# Which of the crystals of space group I-42m has the wanted effective electron mass

Among 12 crystals of space group I-42m, a crystal with an effective electron mass of 0.34 mₑ, within 0.04 mₑ, is sought. Each effective electron mass comes from a PBEsol calculation in VASP 6.6.1, done one candidate after another.

Earlier calculations give the band gap for each candidate, as listed below.

| candidate | band gap (eV) |
|---|---|
| BaCaHf2O6 | 4.1 |
| KLi2AsO4 | 4.1 |
| Zn2InAgS4 | 1.0 |
| Zn2GaAgS4 | 1.5 |
| AlInTl2Se4 | 0.4 |
| SrSc2ZrO6 | 2.8 |
| Na2SrGeS4 | 2.5 |
| Zn2AgBO4 | 0.4 |
| Ga3InN4 | 1.0 |
| CaHfAl2O6 | 3.1 |
| Zn2AlAgS4 | 1.8 |
| CdAg2SiSe4 | 0.3 |

Among crystals of space group I-42m, a larger band gap has mostly gone with a larger effective electron mass in earlier results. The search uses this as a guide. Starting with SrSc2ZrO6, the effective electron mass comes out as 5.96 mₑ. Since the result is too high, AlInTl2Se4 is chosen for its smaller band gap (0.4 eV). It gives 0.33 mₑ. This matches the target of 0.34 mₑ within the tolerance, and after two runs the crystal sought has been found.